Goal: a volume per atom of 27.37 Å³ (within 0.06 Å³) for ZnCdPb3Se5 (Cm), reached by changing the share of Pb replaced by Sn. Calculations were done with PBE in VASP. Only the settings 0, 33.3, 66.7 and 100 % were available for the runs.

A first run was made at 100 % and gave 26.14 Å³.
After the first run at the end of the range gave too low a value, the only settings left were on one side of it. We ran 66.7 % next. The result was 26.59 Å³.
The last two runs, joined by a straight line, pointed to about 9 %. The next run was at 0 %, the nearest available setting, and gave 27.36 Å³.
This was within the tolerance, so the search ended after three runs.

For reference, all runs are given below in the order in which they were performed.

```
share replaced (%)  volume per atom (Å³)
100                                26.14
66.7                               26.59
0                                  27.36
```